The search covers 11 crystals that contain barium, looking for a mean nearest-neighbour distance of 3.2327 Å with a tolerance of 0.0400 Å. Each candidate is calculated separately with LDA in SIESTA.

For all candidates, the mean atomic mass is available beforehand:

| candidate | structure | mean atomic mass (u) |
|---|---|---|
| BaCaW2O8 | I-4 | 56.1 |
| BaNaZr2O6 | P4/mmm | 43.9 |
| BaPbO3 | Imma | 78.5 |
| Ba3SO2 | I4/mmm | 79.3 |
| Ba2PbSb2 | Cmc2_1 | 145.1 |
| Ba3Y2O5F2 | I4/mmm | 59.0 |
| Ba2NbSnO6 | P4/mmm | 58.2 |
| BaO | rock salt | 76.7 |
| BaWO3 | cubic perovskite | 73.8 |
| BaSe | rock salt | 108.2 |
| BaTl2 | P6_3/mmc | 182.0 |

The choice is guided by earlier results for crystals that contain barium: in these, a higher mean atomic mass mostly comes with a larger mean nearest-neighbour distance.

For Ba2NbSnO6, the first candidate, the result is 2.1981 Å. This is too low, so a crystal with a higher mean atomic mass is next: Ba2PbSb2, with 145.1 u. It gives 3.1592 Å. With the result below the target, the search moves to a higher mean atomic mass and takes BaTl2 (182.0 u), which gives 3.2070 Å. With this result the crystal sought is found, and no further candidates are examined.